## GaP (zinc blende): matching a target minimum direct gap through the shear strain between [110] and [001]

Our goal was a minimum direct gap of 1.750 eV, within 0.010 eV, for GaP (zinc blende). The question was which shear strain between [110] and [001] gave this, and we found out by calculation with PBEsol in VASP. We restricted ourselves to 0, +1.5, +3 and +4.5 %, because no calculations could be carried out at any other setting.

At 0 %, the first calculation gave 1.820 eV. We had started at one end of the range, and the result there was already too high. Because no setting lay further out on that side, the search could only continue in the other direction. The next run used +1.5 % and returned 1.752 eV. The value lay within the tolerance, and the search was complete after two runs.